I am looking for a crystal among 8 crystals that contain antimony whose basal-plane lattice thermal conductivity at 300 K is 205.86 W/(m K), within 1.00 W/(m K). Each candidate is calculated in turn with r2SCAN in the unnamed plane-wave code.

Here is the mean atomic mass of each candidate, known beforehand.

| candidate | mean atomic mass (u) |
|---|---|
| Al5SbAsP3 (R3m) | 42.45 |
| ZnSnSb2 (P-4m2) | 106.90 |
| In5SbAsP3 (R3m) | 86.37 |
| GaIn6Sb7 (R3m) | 115.07 |
| Ga2InSb2P (P3m1) | 88.13 |
| B5SbAsP3 (R3m) | 34.37 |
| Al3GaSb4 (R3m) | 79.71 |
| Ga5SbAsP3 (R3m) | 63.82 |

Earlier results for crystals that contain antimony show that those with a higher mean atomic mass mostly have a lower basal-plane lattice thermal conductivity at 300 K. This guides the choice of the next candidate.

Al5SbAsP3 is calculated first and gives 42.27 W/(m K).

The result is below the target. I turn to a crystal with a lower mean atomic mass, B5SbAsP3 (34.37 u), which gives 205.90 W/(m K).

So this is the crystal that fits the target of 205.86 W/(m K). The search ends after two runs.